**Identifying a crystal with a given substitution energy among point defects in crystals that contain aluminium**

Using PBEsol in the unnamed code, we calculated the substitution energy for one candidate at a time in order to find which of 9 point defects in crystals that contain aluminium reaches 4.6 eV within 0.2 eV. For reference, the previously calculated change in volume per atom of each candidate is given in the table.

```
candidate	crystal structure	defect	change in volume (%)
AlIn5N6	P3m1	Se-doped, cell of 36 atoms	4.098
AlGa2As3	Imm2	Bi-doped, +0.75% biaxial strain in the (001) plane, cell of 30 atoms	1.437
TiAlCu2	Heusler	Zn-doped, cell of 32 atoms	-0.353
ZnAl2O4	spinel	S-doped, cell of 28 atoms	4.538
Al2GaInN4	P-42m	Sn-doped, +1% biaxial strain in the (001) plane, cell of 32 atoms	1.960
NaLiAl2O4	C2/m	Ag-doped, cell of 32 atoms	2.541
Al6NiPt3	P3m1	Cu-doped, cell of 30 atoms	-0.554
AlGa2InO6	Cm	Si-doped, cell of 30 atoms	0.337
Ba3Al3Ga2	P6_3/mmc	La-doped, cell of 32 atoms	-1.671
```

Among point defects in crystals that contain aluminium, earlier results show that a larger change in volume per atom generally goes with a higher substitution energy. This trend guided the choice of candidates.

We began with Zn-doped TiAlCu2, for which the substitution energy was calculated to be 0.4 eV. The result lies below the target. The next candidate, S-doped ZnAl2O4, has a larger change in volume per atom (4.538 %) and gave 4.6 eV. As the value lies within the tolerance, this is the crystal sought, found after two runs.